Question: at which pressure does the density of MoSeO4 (Cmmm) reach 5.91 g/cm³, within 0.01 g/cm³? The answer is obtained from PBEsol calculations in VASP. Calculations are available only at 0, 2.5, 5 and 7.5 GPa.

At 7.5 GPa, the calculation yields 5.98 g/cm³. The result is too high. The next setting, 2.5 GPa, was taken on the side indicated by the fact that pressure raises the density. It gave 5.84 g/cm³. The straight line through the previous two results meets the target at roughly 5.0 GPa, so the next run is at 5 GPa, the closest setting available. It gives 5.91 g/cm³. At 5 GPa, with 5.91 g/cm³, the target of 5.91 g/cm³ is met after three runs.

Below, each run described above appears in the order it was made.

\begin{tabular}{lr}
\hline
pressure (GPa) & density (g/cm³) \\
\hline
7.5 & 5.98 \\
2.5 & 5.84 \\
5 & 5.91 \\
\hline
\end{tabular}